**Crystals that contain hafnium: selection by net spin moment per atom**

To identify which of 8 crystals that contain hafnium had a net spin moment per atom of 0.506 μB within 0.020 μB, the candidates were calculated individually with rSCAN in VASP 6.6.1. The crystal structures had been relaxed beforehand with PBEsol.

Values of the density of states near the Fermi level for each candidate were available from earlier calculations and are listed in the following table.

| candidate | structure | DOS within 0.2 eV of the Fermi level (states/eV per atom) |
|---|---|---|
| HfFeNO | R3m | 0.448 |
| HfRuN2 | P4/mmm | 0.489 |
| HfCrNO | R3m | 0.365 |
| Hf2Cr3N5 | I4/mmm | 0.225 |
| HfTiCrN3 | Imm2 | 0.301 |
| HfTi2CrN4 | Pmmm | 0.390 |
| HfCrCN | R3m | 0.280 |
| Zr2HfVN4 | Pmm2 | 0.339 |

Among crystals that contain hafnium, a higher density of states near the Fermi level had been found mostly to go with a smaller net spin moment per atom in earlier results. The search made use of this trend. The first candidate was HfCrNO, whose net spin moment per atom came out as 0.250 μB. To raise the result, a candidate with a lower density of states near the Fermi level was selected, namely HfCrCN (0.280 states/eV per atom). It gave 0.663 μB. A linear estimate based on the last two results gave a density of states near the Fermi level of about 0.312 states/eV per atom. The candidate HfTiCrN3, with 0.301 states/eV per atom, was closest and resulted in 0.365 μB. The search ended without a match. The results so far, together with the rule that guided the search, placed the density of states near the Fermi level of the wanted crystal between 0.280 states/eV per atom and 0.301 states/eV per atom, but none of the untried candidates had a density of states near the Fermi level in that range. The closest result was that of HfTiCrN3, at 0.365 μB.